Search over the pressure for InN (wurtzite), target density 7.13 g/cm³, tolerance 0.01 g/cm³. Method PBEsol, program unnamed. Only the following settings are open for runs: 0, 1.5, 3 and 4.5 GPa.

Initial setting 0 GPa. Result: 6.91 g/cm³.

Value too low at this point. Because pressure raises the density, the correction points toward 1.5 GPa. Run at 1.5 GPa: 6.99 g/cm³.

A linear estimate gives about 4.1 GPa. Run at 4.5 GPa, nearest possible: 7.13 g/cm³.

That meets the target 7.13 g/cm³ within tolerance. Search stopped after three runs.